The task in this entry is to find the strain along [110] under uniaxial stress at which the transverse strain of La2In8Ir (P4/mmm) comes to -0.495 %, with a tolerance of 0.050 %. I use PET-MAD-S 1.6 in UPET 0.3.1. I can only run calculations at the following settings: -2, -1, +1 and +2 %.

Beginning with -2 %, I get 0.535 %. With the value too high at this point, I use the fact that a crystal that is stretched in one direction usually shrinks across it. Accordingly I run +1 % next, which gives -0.267 %. A linear estimate from the last two runs puts the target near +1.9 %. I run at +2 %, the closest available setting, and get -0.517 %. This result lies close enough to -0.495 %, and the search ends after three runs.